The question here is at which share of Pb replaced by Ge the lattice parameter a of Si3PbC4 (P-43m) comes within 0.008 Å of 4.577 Å. I answered it with PBEsol calculations in GPAW. The answer has to come from runs at 0, 33.3, 66.7 and 100 %, as I cannot run at any other setting.

A first calculation at 100 % gives 4.420 Å. At the extreme setting used first, the result was too low. I therefore turned to the remaining side and ran 66.7 %, which gives 4.471 Å. Since the step went the right way but stopped short, I continued to 33.3 %, which gives 4.522 Å. Not yet far enough, though in the right direction. At 0 % the result is 4.573 Å. That result lies close enough to the target of 4.577 Å, and the search stops after four runs.

The following table repeats each run described above, in the sequence in which it was made.

```
share replaced (%),a (Å)
100,4.420
66.7,4.471
33.3,4.522
0,4.573
```